# Screening of crystals that contain phosphorus by maximum zone-centre phonon frequency without LO shift

The task is to identify which of 11 crystals that contain phosphorus reaches a maximum zone-centre phonon frequency without LO shift of 456.10 cm⁻¹ within 10.00 cm⁻¹. Calculations with PET-MAD-S 1.6 in UPET 0.3.1 treat one candidate at a time. The table below lists the mean nearest-neighbour distance of every candidate, taken from earlier calculations.

```json
[
  {"candidate": "TaNb6P7 (P-6m2)", "mean nearest-neighbour distance (Å)": 2.542},
  {"candidate": "In3SbAsP (P3m1)", "mean nearest-neighbour distance (Å)": 2.628},
  {"candidate": "WMoBiP3 (Cm)", "mean nearest-neighbour distance (Å)": 2.419},
  {"candidate": "Y4PTe3 (Pm-3m)", "mean nearest-neighbour distance (Å)": 3.023},
  {"candidate": "K5PS4Cl2 (Amm2)", "mean nearest-neighbour distance (Å)": 2.655},
  {"candidate": "CaPb2P2 (P-3m1)", "mean nearest-neighbour distance (Å)": 2.806},
  {"candidate": "CdPdP4 (Pc)", "mean nearest-neighbour distance (Å)": 2.291},
  {"candidate": "Li2CuP (Heusler)", "mean nearest-neighbour distance (Å)": 2.509},
  {"candidate": "Nb2AsP (P-6m2)", "mean nearest-neighbour distance (Å)": 2.565},
  {"candidate": "B8PN7 (Cm)", "mean nearest-neighbour distance (Å)": 1.577},
  {"candidate": "Al4P2S3 (P-6m2)", "mean nearest-neighbour distance (Å)": 2.403}
]
```

Among crystals that contain phosphorus, a larger mean nearest-neighbour distance mostly goes with a smaller value of maximum zone-centre phonon frequency without LO shift, according to earlier results. The search makes use of this.

The calculation for B8PN7, taken first, yields 1184.83 cm⁻¹. Too high a value calls for a larger mean nearest-neighbour distance, so Nb2AsP (2.565 Å) follows. It gives 367.09 cm⁻¹. From a linear estimate, the target corresponds to a mean nearest-neighbour distance of about 2.457 Å. The search continues with WMoBiP3, whose mean nearest-neighbour distance of 2.419 Å is nearest, and obtains 429.61 cm⁻¹. A straight line through the last two results places the target at a mean nearest-neighbour distance of about 2.357 Å. Of the remaining candidates, Al4P2S3 comes closest with 2.403 Å, and it gives 424.81 cm⁻¹. The result for Al4P2S3 moved away from the target, against the rule of thumb, so the mean nearest-neighbour distance does not account for everything. The search continues. To raise the value, the next candidate is CdPdP4, with a smaller mean nearest-neighbour distance of 2.291 Å. Its result is 455.54 cm⁻¹. With this result the search for a crystal matching 456.10 cm⁻¹ is complete.